Among 12 crystals of three elements, the task is to find a crystal whose minimum direct gap is 0.5 eV to within 0.1 eV. The minimum direct gap is calculated with LDA, in SIESTA, candidate by candidate.

Below is the mean nearest-neighbour distance of each candidate, taken from earlier calculations.

```
candidate,structure,mean nearest-neighbour distance (Å)
ZnAl2S4,spinel,2.34
Al2GaAs3,Imm2,2.45
Ga2BP3,Imm2,2.10
MgZnSe2,Pmc2_1,2.47
CdPb3S4,R-3m,2.85
Mg2TeS,P3m1,2.54
Zn2SeS,Cm,2.34
Al4B3P7,Cm,2.10
CaHgO2,R-3m,2.04
ScAlN2,P-3m1,2.11
LiHO,P4/nmm,1.30
Na3SbSe4,I-43m,2.71
```

Among crystals of three elements, a larger mean nearest-neighbour distance has mostly gone with a smaller minimum direct gap in earlier results. The choice follows this.

A first calculation, for Ga2BP3, gives 1.1 eV. As the value is above the target, ZnAl2S4 is chosen next for its larger mean nearest-neighbour distance of 2.34 Å. It yields 2.3 eV. Against the rule of thumb, ZnAl2S4 lands further from the target. The mean nearest-neighbour distance alone does not decide the outcome, and the search goes on. As the value is above the target, Na3SbSe4 is chosen next for its larger mean nearest-neighbour distance of 2.71 Å. It yields 0.5 eV. The result is close enough to the target, and the search among crystals stops here.